## Finding the pressure that gives Ni6Ge2P (P-62m) a chosen mean nearest-neighbour distance

The question here is which pressure brings the mean nearest-neighbour distance of Ni6Ge2P (P-62m) to 2.244 Å within 0.001 Å. It is answered with LDA calculations in SIESTA 5.4.2. The choice is limited to 0, 2, 4 and 6 GPa, because runs were possible only at these settings.

The first run, at 2 GPa, gives 2.254 Å. Up to this point the value was too high. It is known that pressure usually brings the atoms closer together, so the search moved to 6 GPa and obtained 2.244 Å. The result lies close enough to 2.244 Å to count as a match, and the search stopped here.